We look for the share of Si replaced by Ga at which Si (C2/m) has a lattice parameter c of 6.5291 Å, within 0.0100 Å, and run PBEsol calculations in GPAW to find it. For this question, the data set offers runs at 0, 3.12, 6.25 and 12.5 % and nowhere else.

A first run at 0 % returns 6.3330 Å.
A value that is too low at the outermost setting leaves only one direction open. The search therefore tries 3.12 % next and obtains 6.3367 Å.
The result approaches the target but stops short, so we push on to 12.5 % and get 6.5357 Å.
This value falls within the tolerance of the target, so the search ends here after three runs.
By interpolation, the value would be exactly 6.5291 Å at about 12.19 %.